The task is to find the pressure at which InCoAgAu (I-4m2) has a volume per atom of 15.417 Å³, within 0.030 Å³. I use PBEsol calculations in VASP 6.6.1 for it. The available runs cover 0, 1.5, 3 and 6 GPa, with nothing in between.

I start at 3 GPa and get 15.700 Å³. So far the value comes out too high. I choose 6 GPa next because pressure lowers the volume per atom, and it gives 15.405 Å³.

That is within the tolerance, and the search stops here. Interpolating between the results, I estimate exactly 15.417 Å³ at about 5.88 GPa.